The goal is a crystal with a volume per atom of 12.9 Å³, within 0.7 Å³, from a pool of 9 crystals that contain antimony. Calculations with LDA, run in SIESTA, check the candidates one by one.

For each candidate, the table below gives its mean atomic mass, which is known beforehand.

| candidate | structure | mean atomic mass (u) |
|---|---|---|
| GaIn2Sb3 | I-4m2 | 111 |
| Ga4SbAs3 | R3m | 78 |
| Bi2Sb2Te5Se | Cm | 138 |
| Na3Sb | Pmm2 | 48 |
| Ni4CuAgSnSb | I-4m2 | 81 |
| AlGa2InSb4 | Pmm2 | 96 |
| Zn2SbBr | R3m | 83 |
| AuSnSb | Pmn2_1 | 146 |
| CaSb2O6 | P-31m | 42 |

Within crystals that contain antimony, earlier results link a higher mean atomic mass to a larger volume per atom in most cases. That link steers the choice. We begin with Zn2SbBr. Its volume per atom comes out as 27.4 Å³. The result is too high. Aiming lower, we pick a candidate with a lower mean atomic mass, namely CaSb2O6 with 42 u, and obtain 13.2 Å³. This is the crystal the search was looking for, found after two runs.